How the pressure of AuBi (zinc blende) depends on volume per atom

At what volume per atom does the pressure of AuBi (zinc blende) come to 1.4 GPa, to within 0.3 GPa? I looked for it with r2SCAN, run in the unnamed code. I can only run it at 31.049, 31.695, 32.342, 33.308, 33.82 and 34.606 Å³.

The first run, at 32.342 Å³, gives 0.0 GPa. The current value is too low. The relevant fact here is that a smaller volume means a higher pressure. Following it, the next setting is 31.049 Å³. That run gives 2.7 GPa. From the last two runs, a linear estimate gives about 31.67 Å³. The closest available choice is 31.695 Å³. The result there is 1.3 GPa. That is within the tolerance, so the search stops here.